Which of the 14 crystals of four elements has a formation energy of -0.4677 eV/atom, within 0.0700 eV/atom, is found by calculating candidates in turn with r2SCAN in the unnamed plane-wave code.

Previous calculations provide the volume per atom of all candidates. They are collected in the following table.

```json
[
  {"candidate": "TaAlCoRu", "structure": "P4mm", "volume per atom (Å³)": 13.78},
  {"candidate": "Y3Ga2InN6", "structure": "P3m1", "volume per atom (Å³)": 15.49},
  {"candidate": "SiGeSnO6", "structure": "P1", "volume per atom (Å³)": 14.35},
  {"candidate": "ScAlGa2O6", "structure": "P-6m2", "volume per atom (Å³)": 10.55},
  {"candidate": "Zr3NbC2N2", "structure": "R-3m", "volume per atom (Å³)": 12.10},
  {"candidate": "Mg2Zn2CdO5", "structure": "Imm2", "volume per atom (Å³)": 12.61},
  {"candidate": "Ti2CoNiSi2", "structure": "P2_1/m", "volume per atom (Å³)": 12.88},
  {"candidate": "Al4GaAs4P", "structure": "R3m", "volume per atom (Å³)": 22.37},
  {"candidate": "AlGaInN3", "structure": "Cm", "volume per atom (Å³)": 12.27},
  {"candidate": "KNb2BiO6", "structure": "Fm-3m", "volume per atom (Å³)": 13.07},
  {"candidate": "Si2Sn2Se7S", "structure": "P1", "volume per atom (Å³)": 29.07},
  {"candidate": "AlIn3Sb3P", "structure": "R3m", "volume per atom (Å³)": 31.08},
  {"candidate": "BaNa2SiS4", "structure": "I-42m", "volume per atom (Å³)": 24.62},
  {"candidate": "Ta2Nb2CN3", "structure": "P3m1", "volume per atom (Å³)": 11.03}
]
```

For crystals of four elements, earlier results indicate that the formation energy is mostly higher where the volume per atom is larger. The choice of candidates follows this trend.

The first candidate is SiGeSnO6. Its formation energy comes out at -2.0737 eV/atom. Too low. Next is a crystal with a larger volume per atom, namely Si2Sn2Se7S (29.07 Å³), which gives -0.4793 eV/atom. This is the crystal that was looked for. The search took two runs.